Here we ask which of 13 crystals of three elements comes within 6.0 GPa of an elastic constant C12 of 98.1 GPa. Calculations with PET-OMat-S in UPET 0.3.1 are run for one candidate after another.

Earlier calculations provide the volume per atom of every candidate, as listed here.

\begin{tabular}{lr}
\hline
candidate & volume per atom (Å³) \\
\hline
Nb2CrN3 (I4/mmm) & 10.463 \\
CdCuO2 (P-4m2) & 12.397 \\
SrNi2O6 (P-31m) & 12.573 \\
Ge2Pb3Te5 (R-3m) & 31.917 \\
Ga3In2N5 (R3m) & 13.465 \\
Nb2GaC (P6\_3/mmc) & 14.770 \\
VMoC2 (R-3m) & 9.710 \\
KVSe2 (R3m) & 24.080 \\
ErAg4Re (F-43m) & 18.945 \\
Ni2CuPt (P-6m2) & 12.556 \\
Ti6ZnNi (Pm-3) & 15.598 \\
MgPb2S3 (P-3m1) & 23.857 \\
ZrTi3B8 (P6/mmm) & 9.038 \\
\hline
\end{tabular}

When choosing among crystals of three elements, it helps that a larger volume per atom has mostly gone with a lower elastic constant C12 in earlier results for such crystals. We let this guide the search.

1. We begin with Ti6ZnNi, which gives 62.8 GPa.
2. The value lies below the target, so we turn to CdCuO2, whose volume per atom of 12.397 Å³ is smaller. It comes out at 174.9 GPa.
3. A linear estimate from the last two results suggests a volume per atom of roughly 14.590 Å³. Nb2GaC, with 14.770 Å³, is the nearest candidate left, and its result is 96.1 GPa.

This is the crystal we were looking for.